Finding the biaxial strain in the (0001) plane at which MgMoN2 (P6_3/mmc) reaches a target minimum direct gap

Using GPAW with LDA, we search for the biaxial strain in the (0001) plane that gives MgMoN2 (P6_3/mmc) a minimum direct gap of 1.73 eV, accepting any result within 0.01 eV of this value. Before these calculations, the crystal structures had been relaxed with PBEsol. Only the settings -1.5, 0, +1.5 and +3 % are admissible in the runs, which means that the search proceeds over these values alone.

The search opens with a run at 0 %, which gives 1.61 eV.

Since the value is too low and a single point cannot indicate which way to proceed, a second run at -1.5 % follows. It gives 1.73 eV. With this value inside the tolerance, the search is complete after two runs.